**Finding the pressure that gives Sr2TaBiO6 (Pmm2) the wanted lattice parameter c**

We look for the pressure that gives Sr2TaBiO6 (Pmm2) a lattice parameter c of 5.30 Å, within 0.02 Å. Each run is a PBEsol calculation in VASP 6.6.1. Only the settings 0, 2, 4, 6 and 8 GPa can be used for the runs.

First we calculate at 0 GPa. This gives 5.38 Å. The value so far is too high. Since pressure usually shortens the lattice parameters, we move to 4 GPa. It gives 5.24 Å. We draw a straight line through the last two results. It meets the target at about 2.3 GPa. We run at 2 GPa, the closest setting we have, and get 5.30 Å. That meets the target of 5.30 Å. No more runs are needed.